This example shows how to search 11 crystals of two elements for a minimum direct gap of 1.605 eV, to within 0.100 eV, by calculating the minimum direct gap of one candidate at a time with RPBE in VASP. The crystal structures used here had already been relaxed with PBEsol, which is a different method. The following table gives the mean atomic mass of each candidate. These values are already known.

```
candidate  structure  mean atomic mass (u)
RuTe2           Pnnm                 118.8
Si3Ge5          P3m1                  55.9
MgO         P6_3/mmc                  20.2
GeS2           I-42d                  45.6
PtP2            Pa-3                  85.7
SiO2          P6_222                  20.0
Cu2O           Pn-3m                  47.7
Rb2S            Pnma                  67.7
ZrC           P6_3mc                  51.6
GeO2          P6_222                  34.9
ZrO2        I4_1/amd                  41.1
```

We can use earlier results for crystals of two elements here: those with a higher mean atomic mass mostly have a smaller minimum direct gap, so this guides the choice. First, ZrO2: the calculation gives 4.237 eV. We are above the target, so we go to PtP2, whose mean atomic mass is higher at 85.7 u. This gives 1.590 eV. This is within the tolerance, so this crystal is the one we were looking for.